Suppose we want the volume per atom of BaSr3HF7 (Amm2) to be 17.257 Å³, give or take 0.040 Å³. What share of Sr replaced by Pb is needed? Calculations with PBEsol, using GPAW 26.7.0, will tell us. Runs are possible at 0, 33.3, 66.7 and 100 %, and at no other settings in between or beyond these.

We begin at 100 %, which gives 17.553 Å³. Our first run sat at one end of the range of settings, and the value it gave was too high. The only way forward is towards the other end, so we try 33.3 % next and obtain 17.148 Å³. Using a linear estimate based on the last two runs, the target should lie at about 51 %. We try 66.7 %, the nearest available setting, which gives 17.258 Å³. This lies within the tolerance, so the search is finished after three runs.